Among 15 crystals that contain aluminium I want to find one with an estimated Vickers hardness of 5.2 GPa, within 0.1 GPa. The estimated Vickers hardness is computed with PET-OMat-S+D3(BJ) in UPET 0.3.1 for one candidate after another. The table below lists the volume per atom of every candidate, taken from earlier calculations.

```
candidate          volume per atom (Å³)
Al3SbAs2 (C222)                  24.780
Al4AsP3 (P-43m)                  20.846
Al2GaIn2N5 (Cm)                  12.529
Al5As4P (Cm)                     22.233
Al6GaAs7 (I-4m2)                 22.802
AlGa2In2P5 (C2)                  22.212
Al2Ga2BP5 (R3m)                  18.439
Al2In2SbAsP2 (Pm)                25.519
AlGa5As2P4 (Cm)                  21.034
Al2Ga5InAs8 (Cm)                 23.564
Al3In2SbAs4 (R3m)                26.265
AlP (R-3m)                       20.782
InAlSb2 (P-4m2)                  31.917
Al2AsP (R3m)                     21.464
Al5InP6 (C222)                   21.023
```

Earlier results for crystals that contain aluminium show that those with a larger volume per atom mostly have a lower estimated Vickers hardness. I use this to guide my choice.

For Al4AsP3, the first candidate, I find 6.8 GPa. Since the value lies above the target, I choose a crystal with a larger volume per atom. This is Al3SbAs2 (24.780 Å³), which gives 5.3 GPa. This is close enough to the target of 5.2 GPa, so I stop here with this crystal after two runs.